## Screening crystals of three elements by net spin moment per atom

Among 13 crystals of three elements, the aim was to find one whose net spin moment per atom is 1.0 μB, give or take 0.1 μB. Each candidate was calculated in turn with PBE, using VASP 6.6.1.

For each candidate, the mean nearest-neighbour distance is known from earlier work, and I've listed it below.

| candidate | structure | mean nearest-neighbour distance (Å) |
|---|---|---|
| ZnFe5O8 | F-43m | 1.964 |
| AlCo4Si | P-6m2 | 2.332 |
| ScNbFe4 | P-6m2 | 2.556 |
| Mg4MnO5 | R-3m | 2.137 |
| CrCoO3 | R32 | 1.938 |
| LiRuF6 | R-3 | 1.908 |
| MnFe3Pd4 | I4/mmm | 2.695 |
| MgFeCo2 | Heusler | 2.516 |
| NaVSe2 | R-3m | 2.690 |
| ZrCrO2 | P-6 | 2.130 |
| Li3CuF6 | P2_1/c | 1.936 |
| Eu2TeS | P4/mmm | 3.109 |
| Zn4CoO5 | Immm | 2.152 |

Past results for crystals of three elements show the mean nearest-neighbour distance and net spin moment per atom rising together for the most part, with a larger mean nearest-neighbour distance generally meaning a larger net spin moment per atom. That shaped the order of the search.

1. I started with Mg4MnO5, which came out at 0.5 μB.
2. That is too low, so the next candidate had a larger mean nearest-neighbour distance: AlCo4Si, at 2.332 Å. It gave 0.3 μB.
3. The value for AlCo4Si moved away from the target rather than towards it, a sign that the mean nearest-neighbour distance alone doesn't decide things. Since the result is below the target, I picked ScNbFe4, whose mean nearest-neighbour distance is larger, at 2.556 Å. It came out at 1.0 μB.

So this is the crystal in question, and the search ended after three runs.